To determine the shear strain between [110] and [001] that gives Cu3SbSe4 (I-42m) a mean nearest-neighbour distance of 2.455 Å (within 0.001 Å), I performed calculations with MACE-MPA-0 in MACE. The available data are limited to the settings 0, +1.5, +3 and +4.5 %.

The first run, at 0 %, gives 2.458 Å.
I began at one end of the range of settings, and the result there was too high. All remaining candidates lie on the opposite side, so the second run uses +3 %. It gives 2.451 Å.
On a linear estimate from the last two runs, the target lies at about +1.3 %. The next run was therefore at +1.5 %, which is as close as the settings allow, and it gives 2.455 Å.
The result falls within the tolerance, and three runs were enough to reach it.